The volume per atom of SrCaZrTiO6 (I-4) should come to 12.73 Å³, within 0.01 Å³. The strain along [100] under uniaxial stress that achieves this is sought with rigid-ion Morse in LAMMPS. At -2, -1, 0, +1 and +2 % a run is possible, and at no other setting.

Run one: 0 %, giving 12.67 Å³.

So far the result is too low, and stretching a crystal usually gives it more volume. That points to +2 %, which gives 12.79 Å³.

Drawing a straight line through the last two results puts the target at about +1.0 %. The run at +1 %, the nearest setting, gives 12.73 Å³.

Close enough to 12.73 Å³. The search stops after three runs.